Which of 13 crystals that contain bromine has a maximum zone-centre phonon frequency without LO shift of 1028 cm⁻¹, within 20 cm⁻¹? Candidates are calculated one after another with optB88-vdW, run in SIESTA.

Known volume per atom of the candidates, from previous calculations:

```
candidate	structure	volume per atom (Å³)
TaSbBr8	P2/m	31.29
Ca2H2BrCl	P4mm	17.92
BaBrF	P4/nmm	25.71
InCuBr4	C2/m	27.85
CuBr	P4/nmm	22.22
NaInBr4	P3m1	29.10
TaBiBr8	P2/m	31.81
Y3C2Br	P-3m1	19.62
NaYAsBr	P4/mmm	25.31
RbHgBr3	cubic perovskite	34.82
Cd2AsBr	R3m	30.78
InBr	CsCl type	31.81
TlBr	CsCl type	32.22
```

Among crystals that contain bromine, a larger volume per atom has mostly gone with a lower maximum zone-centre phonon frequency without LO shift in earlier results. The choice is guided by this.

First candidate: RbHgBr3. Result: 167 cm⁻¹.

The result is too low, so a crystal with a smaller volume per atom is taken next: Ca2H2BrCl, with 17.92 Å³. It gives 1033 cm⁻¹.

The target of 1028 cm⁻¹ is met by this crystal. The search is complete after two runs.